## Picking one of the crystals that contain aluminium by its minimum direct gap

Here we ask which of 13 crystals that contain aluminium comes within 0.200 eV of a minimum direct gap of 0.904 eV. Calculations with HSE06 in VASP 6.6.1 are run for one candidate after another. The atomic positions and cell shapes were relaxed in advance, using LDA.

The following table gives the known mean atomic mass for every candidate.

| candidate | structure | mean atomic mass (u) |
|---|---|---|
| ScAlGa2Se6 | R3 | 68.5 |
| Al6Sb2As3P | Pmm2 | 55.1 |
| TaAlO4 | P-4m2 | 45.3 |
| NbAlO4 | Cmmm | 30.6 |
| AlGa3In2Sb6 | P3m1 | 99.7 |
| LuSc2AlO6 | R3 | 38.8 |
| AlBAs2 | R3m | 46.9 |
| ScAl3N4 | P-43m | 22.7 |
| AlAgSeS | R3m | 61.5 |
| Al4Ge | R-3m | 36.1 |
| GaAlSb2 | P3m1 | 85.1 |
| YSc2AlO6 | R3 | 30.2 |
| La2AlGaO6 | R-3 | 47.1 |

When choosing among crystals that contain aluminium, it helps that a higher mean atomic mass has mostly gone with a smaller minimum direct gap in earlier results for such crystals. We let this guide the search.

Starting with NbAlO4, we find a minimum direct gap of 2.878 eV. That is too high, so next we take a crystal with a higher mean atomic mass: AlBAs2, whose mean atomic mass is 46.9 u. It gives 1.469 eV. A linear estimate from the last two results suggests a mean atomic mass of roughly 53.4 u. Al6Sb2As3P, with 55.1 u, is the nearest candidate left, and its result is 1.516 eV. Here the rule of thumb did not hold, since Al6Sb2As3P moved the result away from the target. The mean atomic mass is only part of the picture, and the search continues. We are too high, which points to a crystal with a higher mean atomic mass. With 68.5 u, ScAlGa2Se6 fits, and it gives 1.650 eV. The result for ScAlGa2Se6 moved away from the target, against the rule of thumb, so mean atomic mass is not all that matters. The search goes on. We are too high, which points to a crystal with a higher mean atomic mass. With 85.1 u, GaAlSb2 fits, and it gives 0.971 eV. This is the crystal we were looking for.